## Picking out one of the crystals that contain manganese by its maximum atomic spin moment

Here 8 crystals that contain manganese are screened for a maximum atomic spin moment of 3.87 μB, with a tolerance of 0.02 μB, by calculating one candidate after the other with rSCAN in Quantum ESPRESSO 7.5. The crystal structures were relaxed beforehand with PBEsol.

From earlier calculations, the density of states near the Fermi level of each candidate is already known:

| candidate | structure | DOS within 0.2 eV of the Fermi level (states/eV per atom) |
|---|---|---|
| La2MnFeO6 | R-3 | 0.212 |
| Ti3MnS6 | R-3 | 0.338 |
| Mn2FeNi | P4/mmm | 0.583 |
| Mn3Ni2Pt3 | P4mm | 0.414 |
| Mn3Co3Ni2 | P4mm | 0.571 |
| MnCo | P4/mmm | 0.785 |
| MnCo | CsCl type | 0.777 |
| MnFe3 | P4/mmm | 0.933 |

Earlier results for crystals that contain manganese show that those with a higher density of states near the Fermi level mostly have a smaller maximum atomic spin moment, which helps guide the choice of the next candidate. First up is MnCo (P4/mmm), with a result of 3.34 μB. Being too low, this calls for a candidate with a density of states near the Fermi level that is lower. Mn3Ni2Pt3, at 0.414 states/eV per atom, gives 3.88 μB. This is the crystal we were looking for, so the search stops here.